Search over pressure for a target lattice parameter a in MoC (WC type)

This search fixes the pressure for which MoC (WC type) reaches a lattice parameter a of 2.8403 Å, give or take 0.0030 Å. Calculations: PBEsol, the unnamed code. The only settings we can calculate are 0, 5, 10, 15 and 20 GPa.

First run at 0 GPa: 2.8909 Å.
The value so far is too high. Since pressure usually shortens the lattice parameters, the next run moves to 5 GPa, which gives 2.8770 Å.
We fit a straight line to the last two runs, which hits the target near 18.2 GPa. The run at 20 GPa, closest to that, gives 2.8398 Å.
This meets the target of 2.8403 Å, so no further runs are needed.

All runs so far appear here in order:

| pressure (GPa) | a (Å) |
|---|---|
| 0 | 2.8909 |
| 5 | 2.8770 |
| 20 | 2.8398 |